# Worked exercise: screening crystals of four elements for a given minimum direct gap

Out of 8 crystals of four elements, the aim was to find one with a minimum direct gap of 2.6 eV, allowing 0.1 eV. Candidates were calculated one after another with PBE in VASP 6.6.1. All crystal structures had been relaxed beforehand with r2SCAN. The table below listed the candidates with their mean atomic mass, which was known before the search began.

| candidate | structure | mean atomic mass (u) |
|---|---|---|
| WPb2TeO8 | I-4 | 71.15 |
| MgCdSnO3 | Pmm2 | 50.57 |
| ZnCd5Se3S3 | P3m1 | 80.04 |
| BaSr2Hf3O9 | P-3m1 | 66.14 |
| MgZn8CdSe10 | P3m1 | 72.47 |
| Zr3SnPb2O9 | P-3m1 | 63.38 |
| Li2NbSbO6 | P4/m | 32.45 |
| Ge4SnTe4Se | Cm | 99.86 |

The choice was guided by earlier results for crystals of four elements: among them, a higher mean atomic mass mostly came with a smaller minimum direct gap.

The search started with BaSr2Hf3O9. Its minimum direct gap was 4.0 eV.

The last value exceeded the target, so ZnCd5Se3S3, with its higher mean atomic mass of 80.04 u, was calculated next, giving 0.7 eV.

From the last two results, a linear estimate gave a mean atomic mass of about 72.04 u. Of those not yet calculated, MgZn8CdSe10 was nearest at 72.47 u. It gave 1.0 eV.

The last value fell short of the target, so WPb2TeO8, with its lower mean atomic mass of 71.15 u, was calculated next, giving 2.6 eV.

This crystal fell within the tolerance, so the search was complete after four runs.